The aim here is to find the pressure at which the change in volume per atom of CS2 (Pnma) reaches -19.7 %, within 0.6 %. The calculations use HSE06+D3 in VASP 6.6.1. Only the settings 0.5, 1, 1.5 and 2 GPa were available for the calculations.

Our first run is at 1 GPa, and it comes out at -15.5 %.

This is too high, but a single point does not show the direction, so we make a second run at 0.5 GPa. The result is -9.8 %.

A linear estimate from the last two runs puts the target near 1.37 GPa, so we run at 1.5 GPa, the closest setting available, and get -19.6 %.

That is close enough to the target of -19.7 %, and the search stops after three runs.